The aim is to find the pressure at which SiO2 (P3_121) has a minimum direct gap of 6.933 eV, within 0.040 eV. The minimum direct gap is calculated with LAK in VASP. Calculations are available only at 0, 2, 4 and 8 GPa.

The first run, at 0 GPa, gives 6.826 eV.

The first run sat at the limit of the available settings and fell short of the target. The next run, with 2 GPa, gives 7.018 eV. Since 6.933 eV falls between the results for the neighbouring settings 0 GPa and 2 GPa, and neither result is within the tolerance, no setting is accepted. The closest is 2 GPa, with 7.018 eV. A straight line through both results meets the target at about 1.1 GPa.